## Picking a crystal by its Drude plasma energy from crystals that contain silver

Which of 8 crystals that contain silver has a Drude plasma energy of 8.202 eV, within 0.070 eV? The Drude plasma energy is calculated with PBE in SIESTA 5.4.2, one candidate at a time. The candidates and their volumes per atom, as obtained in earlier calculations:

| candidate | volume per atom (Å³) |
|---|---|
| AgPt (P4/mmm) | 16.64 |
| AgAu (P4/mmm) | 17.99 |
| LiAg (R-3m) | 16.37 |
| LiAg (WC type) | 16.68 |
| CdAg (WC type) | 19.67 |
| LiAg (I4_1/amd) | 16.36 |
| LiAg (CsCl type) | 15.87 |
| AlAg (I4_1/amd) | 17.12 |

Earlier results for crystals that contain silver show that those with a larger volume per atom mostly have a higher Drude plasma energy. This guides the choice of candidates.

Starting with AgAu, the Drude plasma energy comes out at 8.605 eV. The result is above the target. We move to a smaller volume per atom and take AlAg (17.12 Å³), which gives 8.215 eV. The crystal fits the target 8.202 eV. The search is finished.